### The pressure at which Ga2S3 (Cc) reaches a target mean nearest-neighbour distance

We determine the pressure at which Ga2S3 (Cc) has a mean nearest-neighbour distance of 2.2486 Å. The tolerance is 0.0020 Å. Calculations use PET-MAD-S 1.6 as implemented in UPET. Calculations are available only at 0, 2, 4 and 8 GPa.

The initial setting is 4 GPa. It yields 2.2272 Å. The result to date is too low. The next step follows from the fact that pressure usually brings the atoms closer together. Setting 0 GPa gives 2.2495 Å. This agrees with the target within the tolerance, and the search ends.